The aim is to find the biaxial strain in the (110) plane at which the maximum zone-centre phonon frequency without LO shift of Si2Sn (I-4m2) reaches 435.30 cm⁻¹, within 0.50 cm⁻¹. Calculations with PBEsol in VASP are used to answer this. Calculations are available only at the settings -1.6, -0.8, 0, +0.8 and +1.6 %.

At 0 %, the first calculation yields 434.30 cm⁻¹. A second point is needed, as the value is too low but one run cannot show which way to go. At +0.8 %, the result is 431.71 cm⁻¹. The value moved away from the target. The search therefore turns to the other side, and a run at −0.8 % gives 435.45 cm⁻¹. Since this value is within the tolerance of the target value, no further runs are needed.